**PbTiO3 (cubic perovskite): choice of pressure for a target width of the top valence band**

The target is a width of the top valence band of 1.35 eV for PbTiO3 (cubic perovskite), with a tolerance of 0.01 eV. The setting varied is pressure. Each run is an r2SCAN calculation in the unnamed plane-wave code. Calculations can be run at -2, -1, 0, 1.8, 4.2, 9, 18, 30, 45 and 60 GPa and at no other settings.

Starting at 0 GPa gives a value of 1.31 eV.

This is too low. One run does not show which way to go, so a second run is made at 1.8 GPa. It gives 1.34 eV.

This lies close enough to the target of 1.35 eV. The search stops after two runs.